Searching crystals that contain niobium for a crystal with a given longitudinal speed of sound

One candidate at a time, PBEsol calculations in the unnamed code give the longitudinal speed of sound of 13 crystals that contain niobium, until one reaches 5.6 km/s within 0.1 km/s. Values of the mean nearest-neighbour distance, known from earlier calculations, are available for every candidate:

```
candidate,mean nearest-neighbour distance (Å)
Ti3NbC4 (Pm-3m),2.17
Nb2CuRu (Cmmm),2.74
NbGaRhRu (P4mm),2.61
NbN (rock salt),2.19
Li2NbBiO6 (R-3),1.97
TaNbW2 (F-43m),2.78
NbMoGe4 (P4/mmm),2.71
NbGaO4 (P2/c),1.92
HfNbMo2N4 (P2/m),2.19
NbW2Si6 (Fmmm),2.62
NbGa2SbO8 (Cm),1.90
Nb4Se3S (P-6m2),2.53
TaNb (P4/nmm),2.83
```

Among crystals that contain niobium, a larger mean nearest-neighbour distance mostly goes with a lower longitudinal speed of sound, according to earlier results. This guides the choice of candidates.

1. For Li2NbBiO6, the first candidate, the result is 6.1 km/s.
2. With the value too high, Ti3NbC4 follows, with a larger mean nearest-neighbour distance of 2.17 Å. It yields 9.8 km/s.
3. The result for Ti3NbC4 moved away from the target, against the rule of thumb, so mean nearest-neighbour distance is not all that counts. The search continues. With the value too high, TaNb follows, with a larger mean nearest-neighbour distance of 2.83 Å. It yields 4.6 km/s.
4. The linear estimate from the last two results is a mean nearest-neighbour distance of about 2.70 Å. The closest remaining candidate is NbMoGe4, with 2.71 Å. It gives 6.3 km/s.
5. From the last two results, a linear estimate puts the target at about 2.76 Å in mean nearest-neighbour distance. Among those left, Nb2CuRu is nearest at 2.74 Å, and its result is 5.6 km/s.

That is within the tolerance, which ends the search with this crystal.